Identifying, among crystals of space group Pm, a crystal of given electronic permittivity

The aim is to identify, among 11 crystals of space group Pm, a crystal whose electronic permittivity is 3.4 within 0.2. Candidates are calculated sequentially with PBEsol, using the unnamed plane-wave code.

Values of band gap for the candidates, as obtained in earlier calculations, are collected below.

| candidate | band gap (eV) |
|---|---|
| K2Ag4IBrCl4 | 1.937 |
| Si7GeC8 | 1.903 |
| Y2Au2SO3 | 1.975 |
| Cs4Sn4BrCl11 | 2.943 |
| Si2GeSn3N8 | 1.314 |
| LaScBr4Cl2 | 2.303 |
| Y2Au2S3O | 1.577 |
| Ga7BN8 | 2.180 |
| YAl2GaN4 | 2.061 |
| Al4As3P | 1.560 |
| HfSi3Ge2N8 | 2.626 |

For crystals of space group Pm, earlier results indicate that the electronic permittivity is mostly lower where the band gap is larger. This trend is used to select the next candidate.

Starting with Si2GeSn3N8, the calculated electronic permittivity is 5.5. As the result lies above the target, K2Ag4IBrCl4 is chosen next for its larger band gap of 1.937 eV. It yields 3.5. With this result the target of 3.4 is met within the tolerance, and the search among the crystals ends here.